**Exercise: screening crystals that contain tin by Young's modulus**

The task is to find, among 14 crystals that contain tin, one whose Young's modulus is 43.0 GPa to within 7.0 GPa. Each candidate is calculated in turn with SevenNet-0 in SevenNet.

The table below lists the mean nearest-neighbour distance for each candidate, taken from earlier calculations.

```
candidate            mean nearest-neighbour distance (Å)
Si7Ge4Sn (Cm)                                     2.4096
Mg2Zn2SiSnO8 (C2/m)                               1.9244
CaSn2PbO6 (P4/mmm)                                2.2075
MgSn3 (Cmmm)                                      3.2967
CeSnO4 (C2/c)                                     2.1085
Si7Sn (P-4m2)                                     2.3918
Ge3Sn3N8 (R-3m)                                   2.0601
Ca3SnS (Pm-3m)                                    2.8669
Sn3N4 (P6_3/m)                                    2.0587
CoNiCu4Sn2 (C2/m)                                 2.5841
Ti2CdSnO6 (R3)                                    1.9821
Sr5CaGeSnO2 (Amm2)                                2.6907
SnPb6Te7 (R-3)                                    3.2527
HfSi2SnO8 (Immm)                                  1.8530
```

Since earlier results for crystals that contain tin show the Young's modulus mostly falling as the mean nearest-neighbour distance rises, we choose candidates with this in mind.

The first candidate is CoNiCu4Sn2, and its Young's modulus comes out as 82.5 GPa. Since the value is too high, we look for a larger mean nearest-neighbour distance. Ca3SnS, at 2.8669 Å, gives 57.1 GPa. The result is above the target. The next candidate should have a larger mean nearest-neighbour distance, so we take SnPb6Te7 (3.2527 Å) and obtain 54.4 GPa. This is too high, so we turn to a crystal with a larger mean nearest-neighbour distance: MgSn3, with 3.2967 Å. It gives 8.3 GPa. The last step is to compare the remaining candidates with the range the search now calls for. By the search rule and the results so far, a mean nearest-neighbour distance between 3.2527 Å and 3.2967 Å is needed to reach 43.0 GPa. None of the untried candidates has one. With four runs made in total, the search ends, and the closest result belongs to SnPb6Te7, with 54.4 GPa.